A search over share of Co replaced by Ir for the wanted bulk modulus of CoSn (P6/mmm)

Here is the question. At which share of Co replaced by Ir does the bulk modulus of CoSn (P6/mmm) reach 159 GPa, within 2 GPa? We answer it with r2SCAN calculations in the unnamed code. The catch is that runs exist for 0, 33.3, 66.7 and 100 % and for nothing in between.

The search begins at 66.7 %, which gives 163 GPa. We are above the target. To learn which way to move, we run at 100 %. The result is 174 GPa. That made things worse. So we try 33.3 % instead, going the other way. It gives 153 GPa. The search ends without a match. The results for 33.3 % and 66.7 % lie on either side of 159 GPa. These settings are neighbours, and neither is within the tolerance. 66.7 % is closest, with 163 GPa. Between them, a straight line crosses the target at about 53 %.